Which of 11 films that contain oxygen has a surface energy of 1.9 J/m², within 0.1 J/m²? The surface energy is calculated for one candidate at a time with rigid-ion Morse in LAMMPS 22 Jul 2025.

Before choosing, we collect what is already known. Earlier calculations provide the mean nearest-neighbour distance for each candidate:

| candidate | crystal structure | film | mean nearest-neighbour distance (Å) |
|---|---|---|---|
| Ba3Sc2O6(101) | I4/mmm | 12.1 Å | 2.2399 |
| Ti3Zn2O8(0001) | R-3m | 4.7 Å | 1.9513 |
| ZnSnO3(001) | C2/m | 6.0 Å | 1.9545 |
| TiSiO4(100) | Cmmm | 15.7 Å | 1.8016 |
| GeO2(110) | rutile | 9.5 Å | 1.8282 |
| Al2SiGeO7(010) | Cm | 3.9 Å | 1.7225 |
| LiAlO2(11-20) | R-3m | 5.7 Å | 1.8324 |
| ZrTiO4(100) | C2/m | 10.4 Å | 1.9401 |
| Li2SnO3(100) | Cmc2_1 | 10.1 Å | 1.9156 |
| MgZnO2(010) | Cm | 6.6 Å | 1.9346 |
| MgZn3O4(010) | Amm2 | 11.9 Å | 1.9307 |

Earlier results for films that contain oxygen show that those with a larger mean nearest-neighbour distance mostly have a lower surface energy. This rule guides the choice of the next candidate.

The first candidate is Ba3Sc2O6(101). Its surface energy comes out as 0.9 J/m².

To raise the result, we choose a smaller mean nearest-neighbour distance. The candidate ZnSnO3(001) (1.9545 Å) gives 1.1 J/m².

This is too low, so the next candidate should have a smaller mean nearest-neighbour distance. We take GeO2(110), whose mean nearest-neighbour distance is 1.8282 Å. It gives 2.0 J/m².

The result lies within the tolerance around the target, which makes this crystal the answer to the search.